At which biaxial strain in the (111) plane does the mean nearest-neighbour distance of MgRh2O4 (spinel) come to 2.007 Å, within 0.001 Å? This is answered by PBEsol calculations carried out in VASP 6.6.1. Only -1, 0, +1 and +2 % are supported as settings for new runs.

At 0 %, a value of 2.016 Å is obtained.

It is known that stretching a crystal usually moves its atoms apart. With the current value too high, −1 % was therefore chosen next, and 2.008 Å was obtained. This is within the tolerance, and the search ends.